## Identifying a crystal with a specified maximum zone-centre phonon frequency without LO shift among crystals that contain tin

Calculations with PET-OMAD-S in UPET 0.3.1 were used to find which of 12 crystals that contain tin has a maximum zone-centre phonon frequency without LO shift of 183 cm⁻¹, within 30 cm⁻¹. We calculated one candidate at a time. Each candidate is listed below with its known mean atomic mass.

<table>
<tr><th>candidate</th><th>structure</th><th>mean atomic mass (u)</th></tr>
<tr><td>TaSi3SnC3</td><td>Pmm2</td><td>52</td></tr>
<tr><td>GeSn2Pb2</td><td>Imm2</td><td>145</td></tr>
<tr><td>SiSn3C4</td><td>P-43m</td><td>54</td></tr>
<tr><td>SnPb2Se3</td><td>P-3m1</td><td>128</td></tr>
<tr><td>Cu2AuPdSn2</td><td>I4mm</td><td>111</td></tr>
<tr><td>HgSnTeSe</td><td>R3m</td><td>131</td></tr>
<tr><td>AlSn</td><td>WC type</td><td>73</td></tr>
<tr><td>Ge4SnPb</td><td>I-4m2</td><td>103</td></tr>
<tr><td>HfSnSe</td><td>P4/nmm</td><td>125</td></tr>
<tr><td>Si3Ge2SnC2</td><td>Pm</td><td>47</td></tr>
<tr><td>KSnBi</td><td>P6_3mc</td><td>122</td></tr>
<tr><td>Si7Sn3</td><td>I-4m2</td><td>55</td></tr>
</table>

For crystals that contain tin, earlier results indicate that the maximum zone-centre phonon frequency without LO shift is mostly lower where the mean atomic mass is higher. The choice of candidates follows this trend.

We started with KSnBi, which gave 146 cm⁻¹.

The last result fell short of the target. We therefore moved to a lower mean atomic mass and calculated Cu2AuPdSn2 (111 u), obtaining 196 cm⁻¹.

It is therefore the crystal that was looked for. The search required two runs.